At what isotropic strain does the shortest interatomic distance of SnO (litharge) come to 2.209 Å, within 0.001 Å? This is settled by calculations with the unnamed code using r2SCAN+rVV10. It should be kept in mind that the available settings are limited to -5.8, -0.8, -0.62, 0, +1.97, +2.51 and +5.69 %.

The opening run is made at -5.8 % and returns 2.152 Å. The result so far was too low, and since stretching the lattice lengthens the bonds, the next run used 0 %, which gave 2.216 Å. A linear estimate based on the two latest runs gives roughly -0.63 %, and the calculation at the closest available setting, -0.62 %, returns 2.209 Å. As this result falls within the tolerance around the target of 2.209 Å, the search stopped at this point.